## Finding a wanted elastic constant C44 among crystals with the Heusler structure that contain ruthenium

Target: an elastic constant C44 of 136.0 GPa, within 5.0 GPa. The candidates are 11 crystals with the Heusler structure that contain ruthenium. Their elastic constant C44 is calculated one by one with r2SCAN in the unnamed plane-wave code.

The table below shows the mean nearest-neighbour distance for each candidate. These values come from earlier calculations.

```
candidate  mean nearest-neighbour distance (Å)
TiAlRu2                                 2.6209
AlRu2Mo                                 2.6328
Al2RhRu                                 2.5770
PaInRu2                                 2.8799
AlGaRu2                                 2.5893
Al2CoRu                                 2.5204
RuWGe2                                  2.6553
VRuGe2                                  2.6434
FeRu2Sn                                 2.6779
Al2NiRu                                 2.5314
AlRu2W                                  2.6373
```

Earlier results cover crystals with the Heusler structure that contain ruthenium. In them, a lower elastic constant C44 usually accompanies a larger mean nearest-neighbour distance. That trend guides which candidate comes next.

AlRu2Mo is calculated first. Its elastic constant C44 is 121.1 GPa. That is too low. The next candidate has a smaller mean nearest-neighbour distance. It is AlGaRu2, with a mean nearest-neighbour distance of 2.5893 Å. It gives 134.2 GPa. It matches the target of 136.0 GPa. The search stops after two runs.